# The strain along [001] under uniaxial stress that gives Sr2MnCoO5 (P4/mmm) a chosen volume per atom

The task is to find the strain along [001] under uniaxial stress that brings the volume per atom of Sr2MnCoO5 (P4/mmm) to 12.751 Å³, within 0.020 Å³. Each run uses PBE in GPAW 26.7.0. Only the settings -1.2, 0, +1.2 and +2.4 % are available for this search.

Starting at 0 %, the calculation gives 12.630 Å³.
The value so far is too low. Since stretching a crystal usually gives it more volume, the search moves to +2.4 %, which gives 12.805 Å³.
A linear estimate from the last two runs puts the target near +1.7 %. The run at +1.2 %, the closest setting available, gives 12.716 Å³.
The search ends without a match. The results for +1.2 % and +2.4 %, two adjacent settings, enclose 12.751 Å³ but both miss the tolerance. Of the two, +1.2 % comes closest with 12.716 Å³. Interpolating linearly between them gives an estimate of about +1.7 %.